At which share of Al replaced by Ga does the lattice parameter a of Al3InO6 (R3) reach 5.13 Å, within 0.01 Å? Calculations with SevenNet-l3i5 in SevenNet 0.13.0 answer this. The available runs use 0, 33.3, 66.7 and 100 %, and nothing lies in between.

At 100 %, the first calculation yields 5.19 Å.
The search starts at the end of the available range, but the value there is too high. As a result, every remaining candidate lies on one side, and 66.7 % comes next. It yields 5.13 Å.
With this value inside the tolerance, no further run is needed.